## Notes on share of Sb replaced by Sn and the target lattice parameter a of RuSb2 (Pnnm)

Goal for RuSb2 (Pnnm): find the share of Sb replaced by Sn that gives a lattice parameter a of 6.1462 Å, to within 0.0050 Å. Runs are done in MACE 0.3.16 at the MACE-MPA-0 level. The available settings are 0, 6.25, 12.5 and 25 %, and no others can be run.

At 0 % the result is 6.0408 Å. First run used the outermost setting, and the value was too low. That leaves settings on one side only. Next: 12.5 %, which gives 6.0906 Å. On a linear estimate the target lies at about 26.5 %. The closest setting that can be run is 25 %: 6.1456 Å. Target reached, and the search ends after three runs.

Each run from the steps above appears here in sequence.

```
share replaced (%),a (Å)
0,6.0408
12.5,6.0906
25,6.1456
```